## Selecting from crystals with the rock-salt structure that contain tellurium by elastic constant C11

We search 9 crystals with the rock-salt structure that contain tellurium for an elastic constant C11 of 86.7 GPa, within 4.0 GPa, calculating one candidate at a time with LDA in VASP. From earlier calculations, the volume per atom of each candidate is already known, and the values are listed below.

| candidate | volume per atom (Å³) |
|---|---|
| PbTe | 32.7 |
| CeTe | 29.7 |
| HgTe | 26.5 |
| CaTe | 30.1 |
| SrTe | 35.0 |
| ThTe | 30.0 |
| LaTe | 32.0 |
| SnTe | 30.5 |
| BaTe | 41.1 |

Within crystals with the rock-salt structure that contain tellurium, those with a larger volume per atom have in earlier results mostly shown a lower elastic constant C11, so the volume per atom serves as a guide when choosing among the candidates.

ThTe is calculated first, and its elastic constant C11 is 253.1 GPa. The value is too high. A larger volume per atom should help, so we take BaTe, whose volume per atom is 41.1 Å³, and obtain 86.9 GPa. This is the crystal we were looking for, so the search ends here after two runs.